**Screening crystals that contain lanthanum by minimum direct gap**

To find which of 14 crystals that contain lanthanum reaches a minimum direct gap of 2.0 eV within 0.1 eV, calculations with LDA in GPAW are made candidate by candidate.

The table below summarises the formation energy of the candidates, known from earlier calculations.

```json
[
  {"candidate": "LaTaSn2O6", "structure": "Fm-3m", "formation energy (eV/atom)": -2.305},
  {"candidate": "CaLaTiAlO6", "structure": "F-43m", "formation energy (eV/atom)": -3.583},
  {"candidate": "KLaZr2O6", "structure": "I-42m", "formation energy (eV/atom)": -3.571},
  {"candidate": "KLaTe2", "structure": "R-3m", "formation energy (eV/atom)": -1.464},
  {"candidate": "La2ZrS2N2", "structure": "P-6m2", "formation energy (eV/atom)": -1.598},
  {"candidate": "SrLaTiAlO6", "structure": "F-43m", "formation energy (eV/atom)": -3.608},
  {"candidate": "LaAl2InO6", "structure": "R32", "formation energy (eV/atom)": -3.088},
  {"candidate": "La2HfPbO6", "structure": "P2_1/c", "formation energy (eV/atom)": -3.237},
  {"candidate": "LaYO3", "structure": "P3m1", "formation energy (eV/atom)": -3.802},
  {"candidate": "La2YNbO7", "structure": "Ama2", "formation energy (eV/atom)": -3.696},
  {"candidate": "Sr2LaNbO6", "structure": "Amm2", "formation energy (eV/atom)": -3.180},
  {"candidate": "LaLuO3", "structure": "P3m1", "formation energy (eV/atom)": -3.733},
  {"candidate": "LaScAlBiO6", "structure": "R3", "formation energy (eV/atom)": -3.163},
  {"candidate": "La2BrNF2", "structure": "P-6m2", "formation energy (eV/atom)": -2.959}
]
```

Among crystals that contain lanthanum, a higher formation energy has mostly gone with a smaller minimum direct gap in earlier results, and this guides the search.

Calculated first, LaScAlBiO6 gives 2.9 eV. That is too high, so a crystal with a higher formation energy comes next: LaTaSn2O6, whose formation energy is -2.305 eV/atom. It gives 1.2 eV. On a straight line through the two latest results, the target lies near a formation energy of -2.709 eV/atom. Among the remaining candidates, La2BrNF2 (-2.959 eV/atom) is closest and yields 1.6 eV. With the result below the target, LaAl2InO6 is chosen for its lower formation energy of -3.088 eV/atom. It gives 2.1 eV. Since this is within the tolerance of the target value, this crystal is the one that was looked for, found after four runs.